# The mean nearest-neighbour distance of HfN (rock salt) as a function of share of Hf replaced by Zr

We seek the share of Hf replaced by Zr that brings the mean nearest-neighbour distance of HfN (rock salt) to 2.2927 Å. The tolerance is 0.0020 Å. Calculations use r2SCAN in VASP 6.6.1. Calculations are available only at 0, 25, 50, 75 and 100 %.

The search begins at 75 %, with a result of 2.2845 Å.

This is too low. One run does not show which way to go. A second run at 25 % gives 2.2653 Å.

Drawing a straight line through the last two results points to about 96 %. At the nearest setting, 100 %, the result is 2.2940 Å.

The result lies within the tolerance. The search ends after three runs.